For WSnO5 (Pm), I look for the biaxial strain in the (001) plane that brings the mean nearest-neighbour distance to 1.8870 Å, with a tolerance of 0.0003 Å. Each run is an r2SCAN calculation in the unnamed code. I can only run the calculation at the following settings: -1.6, -0.8, 0, +0.8 and +1.6 %.

My first run is at -1.6 %. The result is 1.8771 Å.

My result is too low at this point. Since stretching a crystal usually moves its atoms apart, the next setting should be -0.8 %. It gives 1.8810 Å.

The linear estimate from the last two runs puts the target at about +0.43 %. The nearest setting I can use is +0.8 %, and there I get 1.8869 Å.

That meets the tolerance, and the search is complete.